## Matching a set mean nearest-neighbour distance for Mn2ZnPd (P4/mmm) by varying the biaxial strain in the (001) plane

Runs with PET-OMat-S in UPET 0.3.1 are used to determine the biaxial strain in the (001) plane at which Mn2ZnPd (P4/mmm) has a mean nearest-neighbour distance of 2.6760 Å, within 0.0007 Å. Calculations are available only at -0.5, 0, +0.5 and +1 %.

The initial calculation, at 0 %, returns 2.6669 Å. At this stage the result is too low. It is known that stretching a crystal usually moves its atoms apart, so the search moved to +1 %, which gave 2.6764 Å. This meets the target within the tolerance, so the search is complete after two runs.